Search across 9 films that contain indium. Target surface energy: 0.35 J/m² ± 0.03 J/m². Each candidate is run with MACE-MPA-0 in MACE.

Mean nearest-neighbour distance of the candidates, from earlier calculations:

| candidate | crystal structure | film | mean nearest-neighbour distance (Å) |
|---|---|---|---|
| AlInCO(11-20) | P3m1 | 5.1 Å | 1.949 |
| Ga2InSbP2(100) | I-4m2 | 6.2 Å | 2.458 |
| AlIn2Cu3O6(100) | C2/m | 15.2 Å | 1.914 |
| InSn(10-10) | NiAs type | 15.9 Å | 3.055 |
| ScInO3(11-20) | R3c | 10.8 Å | 2.071 |
| In2Ni3Bi2(001) | C2/m | 10.5 Å | 2.597 |
| Ga3In2As3N2(100) | Imm2 | 7.8 Å | 2.252 |
| In5Sb2AsP2(11-20) | R3m | 4.4 Å | 2.614 |
| Al5InAs3P3(010) | Cm | 12.0 Å | 2.399 |

Among films that contain indium, earlier results link a larger mean nearest-neighbour distance to a lower surface energy in most cases. The search uses this to pick the next candidate.

AlInCO(11-20) is run first and gives 0.99 J/m².

Result too high. Next candidate In2Ni3Bi2(001), mean nearest-neighbour distance 2.597 Å, larger than before. Result 0.55 J/m².

The result is above target, so In5Sb2AsP2(11-20), with a larger mean nearest-neighbour distance of 2.614 Å, is next. It gives 0.35 J/m².

Match found after three runs: this is the crystal that was sought.